A target band gap among crystals of space group Cmc2_1

We search 11 crystals of space group Cmc2_1 for a band gap of 2.8 eV, within 0.2 eV, calculating one candidate after another with PBE0@PBE as implemented in GPAW 26.7.0. All calculations start from structures that had already been relaxed with r2SCAN.

We already know the mean atomic mass of each candidate, collected in the table below.

| candidate | mean atomic mass (u) |
|---|---|
| ZrGeTe4 | 112.4 |
| Na2GeS3 | 35.8 |
| Ge2N2O | 37.9 |
| Mg3Hf2O7 | 45.2 |
| LaTaO4 | 64.0 |
| Ag2GeS3 | 64.1 |
| Ba2YInSe5 | 97.0 |
| TaAlO4 | 45.3 |
| LiSi2N3 | 17.5 |
| Li2SiO3 | 15.0 |
| Li2GeS3 | 30.4 |

Among crystals of space group Cmc2_1, earlier results indicate that the mean atomic mass and the band gap tend to move in opposite directions. This is used to guide the choice. Our first calculation, for LaTaO4, yields 6.0 eV. Since the result is above the target, the next candidate should have a higher mean atomic mass. We pick ZrGeTe4 (112.4 u), which gives 1.6 eV. A linear estimate from the last two results points to a mean atomic mass near 99.2 u. The nearest remaining candidate is Ba2YInSe5, at 97.0 u, which yields 2.7 eV. This is the crystal we were looking for, so the search stops here.